# Finding a crystal with a set volume per atom among crystals that contain silicon

Of 15 crystals that contain silicon, we looked for one with a volume per atom of 35.9 Å³ to within 0.6 Å³, calculating the volume per atom with PET-OMAD-S in UPET 0.3.1 for one candidate at a time.

The known mean atomic mass of all candidates is given below.

```
candidate	structure	mean atomic mass (u)
Si3Ge7C2	Cm	51
Si9C	R3m	26
SrSi	Cmcm	58
Sr2Si	antifluorite	68
HfVSi4	Amm2	57
Zr2Si2SeS	P4mm	58
V4Si3Ge	Pmmm	45
Mg2SiSnN4	Pm	31
HfSiGeN4	Pm	48
SnSiO4	P2_1/c	35
SiC	Cc	20
Si3Ge2Sn	Imm2	58
Y3Si2Cl	P-3m1	60
HfTiSi4N8	Pm	32
RuSi	NiAs type	65
```

Among crystals that contain silicon, earlier results had shown that the volume per atom was mostly larger where the mean atomic mass was higher. We used this to pick candidates.

The search began with Si3Ge2Sn, at 23.0 Å³. To bring the value up, we picked Sr2Si, with a higher mean atomic mass of 68 u, and obtained 35.5 Å³. With this result the crystal was identified, and the search was complete.